## Selecting a crystal from crystals of three elements by its effective hole mass

The question is which of 10 crystals of three elements has an effective hole mass within 0.01 mₑ of 0.58 mₑ. Calculations with LDA in GPAW are made for one candidate after another. Each crystal structure had first been relaxed using HSE06. Earlier calculations provide the minimum direct gap of the candidates. The following table summarises them.

| candidate | minimum direct gap (eV) |
|---|---|
| MgPbP2 (I-42d) | 0.4 |
| MgWN2 (P6_3/mmc) | 1.7 |
| Ba2SrS3 (Immm) | 2.2 |
| BaW2S6 (C2/m) | 0.9 |
| GaAlP2 (P3m1) | 1.5 |
| Sc2TeS2 (Immm) | 1.1 |
| GaBN2 (P-4m2) | 3.6 |
| GaSiO3 (P-31m) | 3.8 |
| ScCuS2 (R-3m) | 1.8 |
| Li9BiSb2 (Immm) | 0.7 |

The choice of candidates rests on earlier results for crystals of three elements. In these, the effective hole mass is mostly larger where the minimum direct gap is larger.

The first calculation is for Sc2TeS2. It yields an effective hole mass of 0.25 mₑ.

A result that is too low calls for a larger minimum direct gap. The candidate GaBN2 has 3.6 eV. It yields 0.55 mₑ.

A straight line through the last two results puts the target at a minimum direct gap of about 3.8 eV. Of the crystals left, GaSiO3 comes nearest (3.8 eV) and gives 0.58 mₑ.

This crystal is therefore the one that was sought.